Calculations at the r2SCAN level in the unnamed code are used here to find at which strain along [0001] under uniaxial stress the electron mean free path at 300 K of WC (WC type) equals 24.2 nm, within 0.2 nm. We can run the calculations at -2.4, -1.2, 0, +1.2 and +2.4 %, and at no other settings.

Starting at 0 %, the calculation gives 25.1 nm.

As the value is above the target and the direction is not yet known, a run at +1.2 % follows. The result is 26.5 nm.

Following a linear estimate from the last two results, the target lies near −0.8 %, so the next run is at −1.2 %. It gives 24.8 nm.

A straight line through the last two runs reaches the target at about −2.0 %. The nearest available setting is −2.4 %, which gives 24.3 nm.

Here the result falls within the tolerance around the target 24.2 nm, and the search ends.